Which of 12 crystals that contain silicon has an electronic permittivity of 10.35, within 0.10? To answer this, the electronic permittivity is calculated for one candidate at a time with r2SCAN in the unnamed plane-wave code. All crystal structures were relaxed beforehand with PBEsol.

The table below gives the minimum direct gap of each candidate, taken from earlier calculations.

```
candidate        minimum direct gap (eV)
Si3Ge3N8 (Pm)                        3.9
SiC (wurtzite)                       4.5
Si3N4 (P31c)                         5.4
Hf3Si3N8 (P-6)                       2.8
Si3N4 (P6_3/m)                       5.2
Ti2Si3C5 (P3m1)                      1.5
Si2SnC3 (Imm2)                       1.5
SiC (P3m1)                           3.5
MgSiN2 (Pna2_1)                      5.1
Si3N4 (I-43d)                        4.9
Si3Ge3N8 (P-6)                       3.7
ZrSi2N4 (R3m)                        2.6
```

Among crystals that contain silicon, a larger minimum direct gap has mostly gone with a lower electronic permittivity in earlier results, and the choice of candidates is guided by this. The search starts with SiC (wurtzite), which gives 6.58. The value is too low. A crystal with a smaller minimum direct gap is taken next, Ti2Si3C5 (1.5 eV), and gives 10.33. The search therefore ends here, after two runs, with this crystal as the answer.